The task is to find the biaxial strain in the (0001) plane at which AlInO3 (R3) has a band gap of 4.59 eV. A deviation of 0.02 eV is allowed. Each run is a calculation with GLLB-SC, done in GPAW 26.7.0. The crystal structures were relaxed beforehand with PBEsol. A calculation is possible at 0, +0.75, +1.5 and +2.25 %, but at no other setting.

The first setting is 0 %. The value there is 4.72 eV. Step 2. The value from the first run is too high. That run used an end setting, so all remaining settings lie on one side of it. We take +1.5 % next. The result is 4.45 eV. The last two runs define a straight line. On it, the target lies at roughly +0.72 %. The closest setting we can use is +0.75 %, which gives 4.59 eV. The result lies within the tolerance. We are done after three runs.